We look for a crystal with a Debye temperature of 422.8 K, within 8.0 K, among 8 crystals that contain sulfur. Each candidate is calculated separately with PBE, using VASP.

Earlier calculations provide the volume per atom for every candidate. These values are collected in the following table.

| candidate | structure | volume per atom (Å³) |
|---|---|---|
| ZnIn4HgS8 | F-43m | 23.16 |
| SnS | rock salt | 25.01 |
| K2BaS2 | P-3m1 | 33.35 |
| Al3GaS6 | R3 | 17.81 |
| Zn2CdHgS4 | P3m1 | 23.25 |
| Zn2Hg2SeS3 | Pmm2 | 24.21 |
| MgPb2SeS2 | Immm | 24.96 |
| Ga2CS | R3m | 16.59 |

Previous work on crystals that contain sulfur indicates that a larger volume per atom usually accompanies a lower Debye temperature. This relation helps decide which candidate to try next.

We begin with ZnIn4HgS8, for which the calculation gives 253.9 K. The value is below the target. The next candidate therefore has a smaller volume per atom: Ga2CS, at 16.59 Å³, gives 424.8 K. The result falls within the tolerance, so this crystal is the one sought, found after two runs.